## Searching among crystals of space group Pmmn that contain nitrogen for a target density

For a set of 8 crystals of space group Pmmn that contain nitrogen, the task is to find one with a density of 5.353 g/cm³, within 0.200 g/cm³. Candidates are calculated one by one with SevenNet-l3i5 in SevenNet. The mean atomic mass is already known for each candidate and is listed in the table below.

| candidate | mean atomic mass (u) |
|---|---|
| TaNbN2 | 75.5 |
| Sc3InN4 | 38.2 |
| InBN2 | 38.4 |
| HfTiN2 | 63.6 |
| HfVN2 | 64.4 |
| Y4AlInN6 | 48.5 |
| ScBN2 | 20.9 |
| Zr2CN | 52.1 |

Among crystals of space group Pmmn that contain nitrogen, a higher mean atomic mass has mostly come with a higher density in earlier results. The search used this to decide which candidate to try. The first calculation, for ScBN2, gives 3.509 g/cm³. Because this is too low, we move to a higher mean atomic mass and calculate Sc3InN4, whose mean atomic mass is 38.2 u. This gives 4.546 g/cm³. From a straight line through the last two results, the target should lie at a mean atomic mass of about 51.7 u. Zr2CN, at 52.1 u, is the nearest of those left and gives 6.777 g/cm³. A linear estimate from the last two results points to a mean atomic mass of about 43.2 u. The closest remaining candidate is InBN2, with 38.4 u, which gives 5.368 g/cm³. This is within the tolerance, and the search ended after four runs with this crystal.